The question is simple: for which share of Se replaced by S does the lattice parameter c of BiSbTe2Se (R3m) come to 10.235 Å, within a margin of 0.006 Å? Calculations with MACE-MPA-0+D3(BJ) in MACE 0.3.16 supply the answer. Only certain settings are open to the calculations here, namely 0, 33.3, 66.7 and 100 %.

Starting at 66.7 %, we obtain 10.185 Å. This is below the target, but one run alone cannot say in which direction to move. A second run at 0 % gives 10.276 Å. Drawing a straight line through the two most recent results puts the target near 30 %. We run at 33.3 %, the closest setting on offer, and get 10.232 Å. The search is over: the run at 33.3 % gives 10.232 Å, which meets the target of 10.235 Å. It took three runs.